Goal: find the biaxial strain in the (001) plane at which LiGa2AgS4 (I-42m) has a density of 3.986 g/cm³, give or take 0.006 g/cm³. Method: PBEsol in VASP 6.6.1. The runs are limited to the following settings: -1.2, 0, +1.2 and +2.4 %.

Starting point 0 %, result 3.942 g/cm³.

The value so far is too low. Since stretching a crystal usually lowers its density, the next run goes to -1.2 %, which gives 3.986 g/cm³.

Close enough to the target of 3.986 g/cm³. Done after two runs.